For In2TeC (R3m), I want the share of Te replaced by S that puts the mean nearest-neighbour distance at 2.31 Å, within 0.01 Å. The runs use revPBE+D3(BJ) in CP2K. Runs were possible only at 0, 33.3, 66.7 and 100 %, so the answer is limited to these settings.

The run at 0 % comes first and gives 2.37 Å. At the extreme setting used first, the computed value is too high. The remaining settings lie on a single side, and 33.3 % is taken next. It gives 2.34 Å. A linear estimate gives about 67 %. The nearest setting to that is 66.7 %, where the result is 2.31 Å. This result is within the tolerance, which ends the search after three runs.

I collect the runs from this section in the following table, in chronological order.

<table>
<tr><th>share replaced (%)</th><th>mean nearest-neighbour distance (Å)</th></tr>
<tr><td>0</td><td>2.37</td></tr>
<tr><td>33.3</td><td>2.34</td></tr>
<tr><td>66.7</td><td>2.31</td></tr>
</table>